Our task is to find, among 10 crystals that contain gallium, a crystal whose transverse speed of sound is 4.6 km/s, within 0.1 km/s. Each candidate is calculated in turn with PET-OMat-S, using UPET 0.3.1. Earlier calculations give the following values of volume per atom for the candidates.

```json
[
  {"candidate": "ScGa2In3N6", "structure": "Cm", "volume per atom (Å³)": 14.35},
  {"candidate": "AlGaInN3", "structure": "P2_1", "volume per atom (Å³)": 12.59},
  {"candidate": "Ga2InAs3", "structure": "Imm2", "volume per atom (Å³)": 25.66},
  {"candidate": "ScAlGa6N8", "structure": "C2/m", "volume per atom (Å³)": 9.87},
  {"candidate": "AlGaIn4N6", "structure": "Cm", "volume per atom (Å³)": 14.28},
  {"candidate": "Mn4Ga5Ni", "structure": "P4/mmm", "volume per atom (Å³)": 13.21},
  {"candidate": "AlGa6As4P3", "structure": "R3m", "volume per atom (Å³)": 22.48},
  {"candidate": "Ga4SbAs2P", "structure": "Pm", "volume per atom (Å³)": 24.57},
  {"candidate": "GaInSb2", "structure": "P-4m2", "volume per atom (Å³)": 33.22},
  {"candidate": "Ga3Ag2", "structure": "P-3m1", "volume per atom (Å³)": 19.40}
]
```

A useful guide comes from earlier results for crystals that contain gallium. Those with a larger volume per atom mostly have a lower transverse speed of sound, so we pick candidates with this in mind.

1. We begin with AlGaInN3, for which the calculation gives 4.1 km/s.
2. We fall short of the target, so the next candidate is ScAlGa6N8, with a smaller volume per atom of 9.87 Å³. Its result is 4.6 km/s.

This crystal meets the requirement, which completes the search.